Target: a Fermi velocity of 4.2 ×10⁵ m/s, tolerance 0.3 ×10⁵ m/s, among 11 crystals of two elements. The calculations use PBE+SOC in GPAW 26.7.0 and treat one candidate at a time. The geometries are those relaxed beforehand with PBEsol. For every candidate, the mean atomic mass is known in advance:

| candidate | structure | mean atomic mass (u) |
|---|---|---|
| TiN | rock salt | 31 |
| Hf2Cu | I4/mmm | 140 |
| CuW | R-3m | 124 |
| LaS | rock salt | 85 |
| AlAg | WC type | 67 |
| HfN | rock salt | 96 |
| TiTa | P-3m1 | 114 |
| TaC | WC type | 96 |
| TaSi2 | I4/mmm | 79 |
| Al2Au | antifluorite | 84 |
| NbN | rock salt | 53 |

The choice follows a trend seen in earlier results for crystals of two elements. Those with a higher mean atomic mass mostly have a lower Fermi velocity.

For TiN, the first candidate, the calculation gives 7.2 ×10⁵ m/s. The result exceeds the target. We move to a higher mean atomic mass and pick AlAg (67 u), which gives 10.0 ×10⁵ m/s. The result for AlAg moves away from the target, against the rule of thumb, so the mean atomic mass does not decide everything. Since the value is too high, we choose CuW, whose mean atomic mass is higher at 124 u. Its result is 5.7 ×10⁵ m/s. Since the value is too high, we choose Hf2Cu, whose mean atomic mass is higher at 140 u. Its result is 4.0 ×10⁵ m/s. The value falls within the tolerance, which makes this the crystal the search looks for.